### Which of the crystals of space group P2/c has the formation energy we want

Which of 11 crystals of space group P2/c has a formation energy of -3.50 eV/atom, to within 0.10 eV/atom? To find out, the formation energy is calculated for one candidate at a time with MACE-MPA-0 in MACE.

The mean nearest-neighbour distance of every candidate is known from earlier calculations and is listed here.

| candidate | mean nearest-neighbour distance (Å) |
|---|---|
| HfTaSi4 | 2.598 |
| LaTaO4 | 2.017 |
| HfTiO4 | 1.965 |
| SrLaSi4 | 2.619 |
| NbInO4 | 1.985 |
| LaNbO4 | 2.015 |
| YNbO4 | 1.995 |
| TiAl4Mo | 2.691 |
| DyNbO4 | 1.993 |
| ScTaO4 | 1.966 |
| ScNbO4 | 1.966 |

Looking at earlier results for crystals of space group P2/c, a larger mean nearest-neighbour distance generally comes with a higher formation energy. This trend, limited to crystals of space group P2/c, shapes the search. The search opens with TiAl4Mo, and the result is -0.31 eV/atom. Too high, so we turn to a smaller mean nearest-neighbour distance, choosing HfTiO4 (1.965 Å), which gives -3.46 eV/atom. This crystal is the one the search set out to find.